# Selecting crystals that contain tellurium by bulk modulus

This entry searches 10 crystals that contain tellurium for a bulk modulus of 43.82 GPa within 2.00 GPa. Each candidate is calculated in turn with PET-MAD-S 1.6 in UPET.

Earlier calculations give the mean nearest-neighbour distance of each candidate, listed below.

| candidate | mean nearest-neighbour distance (Å) |
|---|---|
| Cd7Te5SeS (Cm) | 2.721 |
| Mg5TeSe2S2 (I4mm) | 2.602 |
| MgHfCu2Te4 (I-4) | 2.641 |
| Zn8TeSe2S5 (Pm) | 2.370 |
| Cu2TeS (I-42d) | 2.313 |
| MoTe2O9 (P4/mmm) | 1.893 |
| Hg5Te4Se (I-4) | 2.771 |
| GeSnTeSe (R3m) | 2.828 |
| Zn5HgTe5S (P3m1) | 2.591 |
| Cd3TeSeS (Cm) | 2.618 |

Within crystals that contain tellurium, earlier data link a larger mean nearest-neighbour distance with a lower bulk modulus in most cases. This guides the choice, and the rule is not applied beyond crystals that contain tellurium. MoTe2O9 comes first and gives 189.00 GPa. Too high: the search moves to a larger mean nearest-neighbour distance, choosing GeSnTeSe (2.828 Å). The result is 27.10 GPa. Drawing a straight line through the last two results gives a mean nearest-neighbour distance near 2.731 Å. Cd7Te5SeS, with 2.721 Å, is the closest left and gives 40.77 GPa. A straight line through the last two results puts the target at a mean nearest-neighbour distance of about 2.697 Å. MgHfCu2Te4 comes nearest among those left (2.641 Å) and gives 48.72 GPa. Search ended without a match. The results so far and the search rule place the wanted crystal at a mean nearest-neighbour distance between 2.641 Å and 2.721 Å, but none of the untried candidates falls in that range. The closest result was that of Cd7Te5SeS, at 40.77 GPa.